## Dependence of the band gap of NbN (I4_1md) on biaxial strain in the (001) plane

Target: a band gap of 0.96 eV ± 0.01 eV for NbN (I4_1md). Parameter varied: biaxial strain in the (001) plane. Method: HSE06, VASP 6.6.1. The structures used here come from an earlier relaxation carried out with r2SCAN. The available settings are limited to -2.4, -1.2, 0, +1.2 and +2.4 %, and each run uses one of these.

An initial run at 0 % returns 0.84 eV.

The value falls short of the target, and one run does not show which way to go, so +2.4 % is tried next. It gives 0.95 eV.

The result agrees with the target of 0.96 eV to within the tolerance, so the search is complete after two runs.